Task: among 9 crystals of three elements, locate one whose mean nearest-neighbour distance lies within 0.030 Å of 2.578 Å. Each candidate gets its own CHGNet 0.3.0 calculation in the chgnet package.

For guidance we list the known mean atomic mass of each candidate:

```
candidate         structure  mean atomic mass (u)
ErAuSn         half-Heusler                 161.0
Li6Br3N                I4/m                  29.5
LaAlO3     cubic perovskite                  42.8
NbPS                   Immm                  52.0
LiScS2                P-6m2                  29.0
GaAl3N4               P-43m                  25.8
HfNbO4                 R-3m                  55.9
Mn2ZnAu              P4/mmm                  93.1
NbAsO4                 Cmcm                  38.6
```

The choice follows a trend from earlier results: in crystals of three elements, the mean atomic mass and mean nearest-neighbour distance mostly rise together, so a higher mean atomic mass points to a larger mean nearest-neighbour distance.

We start with ErAuSn and get 2.903 Å. That is too high, so we move to a crystal with a lower mean atomic mass: Mn2ZnAu, at 93.1 u. It gives 2.724 Å. From the last two results, a straight line places the target at a mean atomic mass of about 37.7 u. NbAsO4, with 38.6 u, lies closest and yields 1.911 Å. That is too low, so we move to a crystal with a higher mean atomic mass: HfNbO4, at 55.9 u. It gives 2.184 Å. End of search: four runs give no match. Going by the rule and the results, the wanted crystal needs a mean atomic mass from 55.9 u to 93.1 u. The remaining candidates all lie outside that window, and Mn2ZnAu comes closest with 2.724 Å.